We look for the strain along [1-100] under uniaxial stress that brings the minimum direct gap of MoS2 (R3m) to 1.798 eV within 0.009 eV, using rSCAN in VASP. We take the crystal structures from an earlier relaxation with HSE06+D3. Only -2, -1, 0, +1 and +2 % are available as settings for the runs.

The search begins at -1 %, which gives 1.945 eV. This exceeds the target, and one point cannot tell the direction. A second run at +1 % gives 1.849 eV. A straight line through the last two runs reaches the target at about +2.1 %. The nearest available setting, +2 %, gives 1.799 eV. The result meets the target 1.798 eV within the tolerance, and we stop here after three runs.